## Zn6WMoN8 (Pm) and biaxial strain in the (010) plane: a step-by-step search for a wanted minimum direct gap

Our question is at what biaxial strain in the (010) plane the minimum direct gap of Zn6WMoN8 (Pm) reaches 2.832 eV, allowing a tolerance of 0.004 eV. To answer it, we run calculations with r2SCAN in VASP. Only 0, +0.5, +1 and +1.5 % are available as settings for the runs, and any answer must be chosen from among them.

Our first calculation, at 0 %, yields 2.860 eV.

Since the first run sat at the edge of the available settings and its value was too high, all remaining candidates lie on one side. Of these, +1 % comes next, and it gives 2.804 eV.

Using a straight line through the last two points, we estimate that the target lies at about +0.50 %. The run at +0.5 %, the nearest available setting, yields 2.832 eV.

We have found the setting we were looking for: +0.5 % gives 2.832 eV, which meets the target of 2.832 eV after three runs.